### Finding the biaxial strain in the (0001) plane that gives CrCuS2 (R3m) a chosen mean nearest-neighbour distance

The mean nearest-neighbour distance of CrCuS2 (R3m) is to be brought to 2.295 Å, within 0.001 Å, by a suitable choice of biaxial strain in the (0001) plane. The calculations use MACE-MPA-0 in MACE 0.3.16. The choice is limited to -2, -1, 0 and +1 %, since these are the only settings at which runs can be made.

The first run, at 0 %, gives 2.301 Å.

It is known that stretching a crystal usually moves its atoms apart. As the value obtained so far is too high, the search moves to -2 %, and the result there is 2.289 Å.

Following a straight line through the last two runs, the target lies near -1.0 %. The next run uses -1 %, the nearest setting, and gives 2.295 Å.

Since this falls within the tolerance, the search is complete after three runs.